# The share of Pd replaced by Au that gives Pd (fcc) a chosen maximum zone-centre vibration frequency

Runs with PET-OMAD-S in UPET search for the share of Pd replaced by Au that brings the maximum zone-centre vibration frequency of Pd (fcc) to 209.1 cm⁻¹, within 4.0 cm⁻¹. The available settings are 0, 25, 50, 75 and 100 %, and nothing in between can be run.

At 0 %, the first result is 230.3 cm⁻¹. Already at an end of the range, the first run gave a value that is too high. That leaves settings on one side only. Next is 50 %, which gives 195.1 cm⁻¹. The last two results, joined by a straight line, point to about 30 %. At 25 %, the closest setting, the value is 209.1 cm⁻¹. Here the search ends, since the result is within the tolerance.